Controlling the density of Cs2Sn2Br3Cl3 (Pmm2) through the biaxial strain in the (001) plane

To locate the biaxial strain in the (001) plane giving a density of 4.00 g/cm³ (within 0.01 g/cm³) for Cs2Sn2Br3Cl3 (Pmm2), a series of PBEsol calculations was run in VASP. The grid of settings comprised -2.4, -1.2, 0, +1.2 and +2.4 % only.

The initial setting was 0 %, giving 3.93 g/cm³. The value obtained so far was too low. Since stretching a crystal usually lowers its density, the next run used −1.2 %, which gave 3.98 g/cm³. The value had moved towards the target without reaching it, so the search continued in the same direction at −2.4 %, giving 4.03 g/cm³. No available setting reproduced the target of 4.00 g/cm³ within the tolerance. It lay between the results for the neighbouring settings −2.4 % and −1.2 %. The better of these was −1.2 %, with 3.98 g/cm³, and a straight line through both results crossed the target at approximately −1.7 %.

The following table summarizes every run carried out for this section, in chronological order.

```
strain (%)	density (g/cm³)
0	3.93
-1.2	3.98
-2.4	4.03
```